Using the unnamed code with rVV10, we search for the pressure that gives SnO (Pmn2_1) a density of 6.356 g/cm³, accepting any result within 0.030 g/cm³ of this value. The setup permits computations at 0, 1, 2 and 3 GPa, and no further settings are included in the series.

The first run, at 0 GPa, gives 5.671 g/cm³. As the current result is too low and pressure raises the density, the search continues on the side this indicates, with 1 GPa. That run gives 5.953 g/cm³. From a straight line through the last two points, the target should lie at about 2.4 GPa. The closest setting that can be used is 2 GPa, which yields 6.163 g/cm³. The linear estimate from the last two runs places the target at roughly 2.9 GPa, so the next run is made at 3 GPa, the nearest setting available. It gives 6.339 g/cm³. The result therefore agrees with the target of 6.356 g/cm³ within the tolerance, and no further runs are needed.